We want the biaxial strain in the (100) plane at which NiPdSi2 (Pmc2_1) has a mean nearest-neighbour distance of 2.3533 Å, to within 0.0010 Å. The runs below use MACE-MPA-0 in MACE. Keep in mind that the calculations are available at 0, +1, +2 and +3 % and at no other settings.

At 0 %, the result is 2.3403 Å. The current value is too low, and stretching a crystal usually moves its atoms apart. This points to +1 % as the next setting. The run gives 2.3464 Å.

From a linear estimate through the last two points, the target should be reached at roughly +2.1 %. Running at the nearest setting, +2 %, gives 2.3529 Å. That result is close enough to the target, and the search ends.